# Finding the biaxial strain in the (110) plane that gives Sr2TiRuO6 (I4/m) a chosen volume per atom

This section asks what biaxial strain in the (110) plane brings the volume per atom of Sr2TiRuO6 (I4/m) to 11.79 Å³. A tolerance of 0.02 Å³ applies, and the calculations use PBE in VASP 6.6.1. No settings other than -3, -2, -1 and 0 % can be run.

At 0 %, the first calculation gives 12.26 Å³.
So far the value is too high. The relevant fact is that stretching a crystal usually gives it more volume. Accordingly, -1 % is tried next. Its result is 12.10 Å³.
The last two runs define a straight line that meets the target at roughly -2.9 %. The setting -3 % lies closest to this. It gives 11.79 Å³.
With this value the target is reached within the tolerance. The search is complete.